We now ask which of 14 crystals that contain ruthenium has a density of states near the Fermi level of 0.49 states/eV per atom, within 0.04 states/eV per atom, calculating the density of states near the Fermi level for one candidate at a time with r2SCAN in VASP 6.6.1. For each candidate the mean atomic mass is already known, as the following table shows.

```
candidate    structure  mean atomic mass (u)
PtRu         CsCl type                   148
MnRu         CsCl type                    78
CaRu2PbO6        I-42m                    55
TaAlAgRu         F-43m                   104
TiNb2Ru3        P4/mmm                    89
Zr3Ru2MoSi3       Amm2                    73
NbAlRu2         P4/mmm                    81
Ru4AsP            P4mm                    85
ZnNiRu2         P4/mmm                    82
RhRu             P-3m1                   102
Al4Co2RhRu      I4/mmm                    54
Ta2RuN3          P-62m                    84
NiRu2Mo          P-6m2                    89
Ta5RuW4         P4/mmm                   174
```

Earlier results for crystals that contain ruthenium show that those with a higher mean atomic mass mostly have a higher density of states near the Fermi level, and this guides our choice among the candidates.

The first candidate is RhRu, and the calculation gives a density of states near the Fermi level of 1.16 states/eV per atom.

Since the result is too high, CaRu2PbO6 comes next. Its mean atomic mass of 55 u is lower. The calculation gives 0.30 states/eV per atom.

The straight line through the two most recent results reaches the target at a mean atomic mass of about 65 u. Choosing the nearest remaining crystal, Zr3Ru2MoSi3 with 73 u, we find 0.32 states/eV per atom.

As the last result is too low, we pick Ru4AsP, whose mean atomic mass of 85 u is higher, and find 0.99 states/eV per atom.

By a linear estimate from the last two results, the target should lie at a mean atomic mass of about 76 u. The candidate left that comes nearest is MnRu, with 78 u, and its result is 0.51 states/eV per atom.

The result lies close enough to the target of 0.49 states/eV per atom, and this crystal is therefore the one sought.